Goal: a minimum direct gap of 5.136 eV, to within 0.200 eV. The candidates are 12 crystals that contain bismuth. HSE06@PBE calculations in GPAW are run for one at a time. Before these calculations, the crystal structures had been relaxed with another method, PBE.

Each candidate comes with a known mean atomic mass:

| candidate | structure | mean atomic mass (u) |
|---|---|---|
| BiSb3Te5Se | Cm | 129.1 |
| La3BiCl4O4 | I4mm | 69.3 |
| BiClO | P4/nmm | 86.8 |
| AlBiO3 | R3c | 56.8 |
| BiSI | Pnma | 122.6 |
| BiSeCl | Pnma | 107.8 |
| Li2BiSbF12 | P-1 | 35.8 |
| Ge2Bi2Te4S | Cm | 122.9 |
| CaMg2Bi2 | P-3m1 | 101.3 |
| Ca4BiPO | I4mm | 59.5 |
| KGe2BiP4 | I-4 | 64.7 |
| GaBiO3 | R-3c | 65.3 |

Earlier results for crystals that contain bismuth show a trend. Those with a higher mean atomic mass mostly have a smaller minimum direct gap. This guides the choice. Candidate one is BiSeCl. Its calculated minimum direct gap is 2.277 eV. The value is below the target. Next is AlBiO3, with a lower mean atomic mass of 56.8 u. It gives 4.391 eV. Linear estimate: mean atomic mass near 38.8 u. Of the remaining crystals, Li2BiSbF12 is closest (35.8 u). The calculation gives 5.028 eV. This is within the tolerance. It is the crystal we were looking for.